## Screening films that contain selenium by maximum atomic spin moment

Which of 8 films that contain selenium has a maximum atomic spin moment of 1.132 μB, within 0.100 μB? The maximum atomic spin moment is calculated for one candidate at a time with LDA in GPAW 26.7.0. All structures were taken from an earlier relaxation with PBEsol. Known densities of states near the Fermi level from earlier calculations, one per candidate:

<table>
<tr><th>candidate</th><th>crystal structure</th><th>film</th><th>DOS within 0.2 eV of the Fermi level (states/eV per atom)</th></tr>
<tr><td>FeSe(10-10)</td><td>NiAs type</td><td>12.9 Å</td><td>1.18</td></tr>
<tr><td>Fe2TeSe(100)</td><td>Pmmn</td><td>3.9 Å</td><td>1.01</td></tr>
<tr><td>Mo2SeO3(100)</td><td>–</td><td>9 Å, Se at the surface</td><td>0.74</td></tr>
<tr><td>Ba2TiMnTeSe5(10-10)</td><td>–</td><td>12 Å, Te at the surface</td><td>0.38</td></tr>
<tr><td>Ba2TiMnSe6(10-10)</td><td>–</td><td>12 Å, Se at the surface</td><td>0.31</td></tr>
<tr><td>Mo3Se2O4(111)</td><td>–</td><td>8 Å, Se at the surface</td><td>0.60</td></tr>
<tr><td>MnSe(001)</td><td>–</td><td>8 Å, Mn at the surface</td><td>0.56</td></tr>
<tr><td>MnZn2Se3(001)</td><td>–</td><td>8 Å, Zn at the surface</td><td>0.38</td></tr>
</table>

The choice follows a trend from earlier results for films that contain selenium: where the density of states near the Fermi level is higher, the maximum atomic spin moment is mostly smaller. For Ba2TiMnTeSe5(10-10), the first candidate, the calculated maximum atomic spin moment is 2.530 μB. Since the value exceeds the target, we pick Mo3Se2O4(111), with a higher density of states near the Fermi level of 0.60 states/eV per atom. Its result is 1.383 μB. To bring the value down, the next choice has a higher density of states near the Fermi level: Mo2SeO3(100), with 0.74 states/eV per atom, giving 0.889 μB. No untried candidate has a density of states near the Fermi level between 0.60 states/eV per atom and 0.74 states/eV per atom, which is where the results and the search rule place the wanted crystal. The search therefore stops here. Of all results, the one for Mo2SeO3(100) came closest, with 0.889 μB.